ZrC (rock salt): finding the pressure that gives the wanted maximum zone-centre phonon frequency without LO shift

Here we look for a pressure that brings the maximum zone-centre phonon frequency without LO shift of ZrC (rock salt) to 378.1 cm⁻¹. The tolerance is 1.0 cm⁻¹. The runs use MACE-MPA-0 in MACE 0.3.16. Keep the available settings in mind. They are 0, 2, 4 and 6 GPa, and nothing in between.

At 0 GPa, the first run gives 359.1 cm⁻¹.

Since the first setting was at the end of the list and gave a value that is too low, the remaining settings all lie on one side. We take 2 GPa. The result is 366.0 cm⁻¹.

Using a straight line through the last two runs, we expect the target near 5.5 GPa. The closest setting is 6 GPa, and it gives 378.3 cm⁻¹.

The search ends here, after three runs, since this result meets the target within the tolerance.